Using PBEsol in the unnamed plane-wave code, I searched for the strain along [110] under uniaxial stress at which IrO2 (rutile) has a volume per atom of 10.305 Å³, to within 0.010 Å³. The available runs cover -3, -2, -1 and 0 % and nothing in between.

My first calculation is at 0 %. It gives 10.510 Å³. At this point the value was too high, and it is known that stretching a crystal usually gives it more volume. Following that, I tried -1 %, which gave 10.438 Å³. A linear estimate gives about -2.8 %. The nearest available setting is -3 %, and there the value is 10.298 Å³. That is close enough, so no further runs were needed.

For reference, here are all the runs from this entry, in the order they were made.

| strain (%) | volume per atom (Å³) |
|---|---|
| 0 | 10.510 |
| -1 | 10.438 |
| -3 | 10.298 |